The task: find, among 14 crystals of three elements, a crystal whose minimum direct gap equals 5.15 eV to within 0.20 eV. r2SCANh calculations in VASP 6.6.1 handle one candidate at a time. All structures were relaxed with PBE before these calculations.

The candidates and their known mean atomic masses:

```
candidate  structure  mean atomic mass (u)
Si2Ge2Sn         R3m                  64.0
ZnCdTe2        P-4m2                 108.2
GaIn3N4        P-43m                  58.8
Al3BiO6           R3                  38.6
HfSiO4        P6_3mc                  45.1
Al2GaP3         P3m1                  36.1
Sc2PbSe4        Pnma                  87.6
LiGaO2      P6_3/mmc                  27.2
GaInO3      P6_3/mmc                  46.5
Al4SbAs3       P-43m                  56.8
Ba2MgF6        P-3m1                  45.9
GeCO4             Cc                  24.8
Sc7InN8         P2/m                  33.8
Si6SnPb        P-42m                  61.8
```

Among crystals of three elements, a higher mean atomic mass mostly goes with a smaller minimum direct gap, according to earlier results. This guides our choice of candidates. Al4SbAs3 comes first. Its minimum direct gap is 1.57 eV. The result falls short of the target. Next comes GeCO4, whose mean atomic mass is lower at 24.8 u, and it yields 5.24 eV. That matches the target 5.15 eV within the tolerance, and the search stops at this crystal after two runs.